The task is to find which of 13 crystals of space group I-42m has a band gap of 1.3 eV, within 0.2 eV. The band gap is calculated one candidate at a time with r2SCAN in VASP.

We already have the volume per atom of each candidate from previous calculations. They are:

| candidate | volume per atom (Å³) |
|---|---|
| Cu2HgSnSe4 | 24.71 |
| BaSrHf2O6 | 14.03 |
| NaLaHf2O6 | 13.17 |
| Ga4Bi2SbP | 27.85 |
| CdAg2SnS4 | 24.56 |
| NaLaTi2O6 | 11.53 |
| NaLaZr2O6 | 13.56 |
| CsKY2Cd2N4 | 23.77 |
| HfZnCu2Se4 | 22.91 |
| VAg3O4 | 15.19 |
| GaCuHg2S4 | 22.11 |
| GaCd2AuS4 | 23.25 |
| CaCu2GeSe4 | 23.97 |

For crystals of space group I-42m, earlier results suggest a trend: the volume per atom and the band gap tend to move in opposite directions, so those with a larger volume per atom mostly have a smaller band gap. This guides which one to pick.

1. I started with CaCu2GeSe4, which gives 1.0 eV.
2. The result is below the target. I therefore moved to a crystal with a smaller volume per atom, namely HfZnCu2Se4 (22.91 Å³), which gives 1.2 eV.

This crystal is the answer, since its result is within the tolerance of the target.